**Which of the crystals that contain strontium has the wanted formation energy**

The search covers 10 crystals that contain strontium. The goal is a formation energy of -2.432 eV/atom, within 0.100 eV/atom. Each candidate is calculated in turn with PBEsol in VASP 6.6.1.

Earlier calculations provide the volume per atom of every candidate. The table shows them.

\begin{tabular}{lrr}
\hline
candidate & structure & volume per atom (Å³) \\
\hline
BaSrHf2O6 & Fm-3m & 14.050 \\
Sr3HfTi2O9 & P4/mmm & 12.513 \\
SrLi2TaNbO7 & I4mm & 11.738 \\
NaSrCO3F & P-6m2 & 15.284 \\
BaSrO2 & P-6m2 & 18.216 \\
Sr2CrO4 & I4/mmm & 12.649 \\
SrHfNi2Sb2 & R3m & 21.400 \\
BaSrRhO4 & I4mm & 14.253 \\
SrReBiSb & I4/mmm & 25.892 \\
SrAgSF & P4/nmm & 18.182 \\
\hline
\end{tabular}

For crystals that contain strontium, earlier results link volume per atom and formation energy. A larger volume per atom usually comes with a higher formation energy. The next candidate is chosen on this basis.

First comes Sr3HfTi2O9, with a formation energy of -3.330 eV/atom. That is too low. The next candidate has a larger volume per atom. It is NaSrCO3F, at 15.284 Å³, and it gives -2.384 eV/atom. This is the crystal sought. The search took two runs.